Problem: which of 13 films with (11-20) faces has an electron affinity of 2.6 eV, to within 0.1 eV? We calculate the electron affinity with PBE in CP2K 2026.2, one candidate at a time. The crystal structures had been relaxed with PBEsol before these calculations.

Earlier calculations give the band gap of each candidate, as listed in the table below.

| candidate | crystal structure | film | band gap (eV) |
|---|---|---|---|
| CaAlInO4(11-20) | R3m | 6.8 Å | 2.1 |
| Y4TeSeC2(11-20) | – | 7 Å, Te at the surface | 0.7 |
| ScAlO3(11-20) | R3c | 5.1 Å | 3.6 |
| Cs2NaBr3(11-20) | P-3m1 | 7.1 Å | 3.6 |
| Na4TlBrCl4(11-20) | R-3m | 4.1 Å | 4.2 |
| GaInSbP(11-20) | R3m | 4.2 Å | 1.4 |
| AgBiS2(11-20) | R-3m | 4.0 Å | 1.4 |
| Al2SbAs(11-20) | P3m1 | 4.2 Å | 1.7 |
| AlGaCu2O4(11-20) | P-3m1 | 4.4 Å | 0.8 |
| BN(11-20) | wurtzite | 5.1 Å | 3.9 |
| Sn2TeSe(11-20) | R-3m | 4.3 Å | 1.0 |
| SiGe2Sn(11-20) | P3m1 | 4.1 Å, H-capped | 2.6 |
| Ge(11-20) | R-3 | 12.3 Å, H-capped | 0.3 |

For films with (11-20) faces, earlier results suggest a simple rule: a larger band gap usually means a smaller electron affinity. We let this rule steer the search. The first candidate is GaInSbP(11-20), and its electron affinity comes out as 3.6 eV. The value exceeds the target, so ScAlO3(11-20), with a larger band gap of 3.6 eV, comes next and gives 3.0 eV. The value exceeds the target. Next is Na4TlBrCl4(11-20), with a larger band gap, namely 4.2 eV. The calculation gives 2.1 eV. From the last two results, a linear estimate gives a band gap of about 3.9 eV. Among the crystals not yet calculated, BN(11-20) is closest with 3.9 eV. Its result is 2.6 eV. So this is the crystal we were looking for.